I searched for the share of Li replaced by Na that gives LiCl (rock salt) a Young's modulus of 37.3 GPa, accepting a deviation of 0.2 GPa. All runs used PET-OMat-S with UPET 0.3.1. It should be said that the calculations are restricted to 0, 25, 50, 75 and 100 %.

At 100 %, the calculation gives 36.6 GPa. An extreme setting was used first, and the value it produced is too low. The remaining options are all on one side, so the next run is at 75 %, with the result 37.2 GPa. This agrees with 37.3 GPa within the tolerance, so no further runs are needed.